**Which of the crystals of space group P-6m2 that contain carbon has the wanted density**

We look for a crystal among 13 crystals of space group P-6m2 that contain carbon with a density of 5.25 g/cm³. A deviation of up to 0.20 g/cm³ is accepted. Each candidate is calculated separately with UPET at the PET-OMat-S level.

The mean atomic mass is already known for every candidate. It is listed below.

| candidate | mean atomic mass (u) |
|---|---|
| Ti4AlInC2 | 44.66 |
| ScGa3C3 | 41.45 |
| NbMo2CN2 | 54.14 |
| Na2VCS | 28.20 |
| Ti4ZnPbC2 | 61.01 |
| Cr4GaTlC2 | 63.26 |
| Ti4ZnSiC2 | 38.62 |
| Al2CO | 20.49 |
| GaBC | 30.85 |
| Hf4AlInC2 | 109.97 |
| Zr4AlInC2 | 66.34 |
| MgGa2C2 | 37.55 |
| Ti4ZnGaC2 | 43.82 |

In earlier results for crystals of space group P-6m2 that contain carbon, candidates whose mean atomic mass is higher mostly have a density that is higher. We rely on this when choosing.

The search begins with Ti4ZnPbC2, which gives 6.81 g/cm³.

Above target. The next choice is Ti4AlInC2, with a lower mean atomic mass of 44.66 u. Its result is 5.08 g/cm³.

The result is close enough to the target. So this crystal is the one we wanted.